The task is to identify which of 13 crystals that contain magnesium reaches a volume per atom of 9.2 Å³ within 0.8 Å³. Calculations with r2SCAN in the unnamed code treat one candidate at a time.

The mean atomic mass of each candidate is already known and is listed below.

<table>
<tr><th>candidate</th><th>mean atomic mass (u)</th></tr>
<tr><td>MgCd5S6 (P3m1)</td><td>64.89</td></tr>
<tr><td>MgZn2CdO4 (Amm2)</td><td>41.43</td></tr>
<tr><td>MgZrO3 (R3c)</td><td>32.71</td></tr>
<tr><td>MgNbPt2 (P4/mmm)</td><td>126.84</td></tr>
<tr><td>MgAl3B8 (C2/m)</td><td>15.98</td></tr>
<tr><td>Mg2Bi (P6/mmm)</td><td>85.86</td></tr>
<tr><td>MgCN2 (P6_3/mmc)</td><td>16.08</td></tr>
<tr><td>Y3Mg2Sn (P-3m1)</td><td>72.34</td></tr>
<tr><td>CaMgAlAgS4 (I-4)</td><td>40.93</td></tr>
<tr><td>MgCO3 (R-3c)</td><td>16.86</td></tr>
<tr><td>MgO (Pm-3n)</td><td>20.15</td></tr>
<tr><td>BaMgSi (P4/nmm)</td><td>63.24</td></tr>
<tr><td>MgSn2Pb3Te6 (C2/m)</td><td>137.41</td></tr>
</table>

Within crystals that contain magnesium, earlier results link a higher mean atomic mass to a larger volume per atom in most cases. The candidates are chosen accordingly. The first candidate is Y3Mg2Sn, with a volume per atom of 26.8 Å³. This result is too high, so the next candidate has a lower mean atomic mass: MgAl3B8, with 15.98 u. It gives 8.6 Å³. The crystal therefore meets the requirement, and no further candidate is examined.